Here we look for a biaxial strain in the (001) plane that brings the in-plane stress of Nb6C5 (C2/m) to 7.8 GPa. The tolerance is 0.9 GPa. The runs use SevenNet-l3i5 in SevenNet 0.13.0. Keep the available settings in mind. They are -2.4, -1.2, +1.2 and +2.4 %, and nothing in between.

The first try is at -1.2 %, and it gives -4.4 GPa. The last value was too low. Since more stretching needs more tensile stress, the right move is toward +1.2 %. The result there is 4.1 GPa. From the last two runs, a linear estimate puts the target at about +2.2 %. We take +2.4 %, the closest available. It gives 8.1 GPa. That falls within the tolerance. We are done after three runs.

For reference, the table collects every run described so far. They appear in the order they were made.

| strain (%) | in-plane stress (GPa) |
|---|---|
| -1.2 | -4.4 |
| 1.2 | 4.1 |
| 2.4 | 8.1 |